At which biaxial strain in the (001) plane does the band gap of BeO (P4_2/mnm) come to 7.20 eV, within 0.01 eV? This is answered by LDA calculations carried out in GPAW. All structures had been relaxed with PBEsol before the values were calculated. The settings available for runs are limited to -1, -0.5, 0, +0.5 and +1 %.

A first run is made at -0.5 %, giving 7.26 eV.
Since the result is too high and one run does not show the direction, 0 % is tried next. The result is 7.20 eV.
Since the target is reached within the tolerance, the search is complete.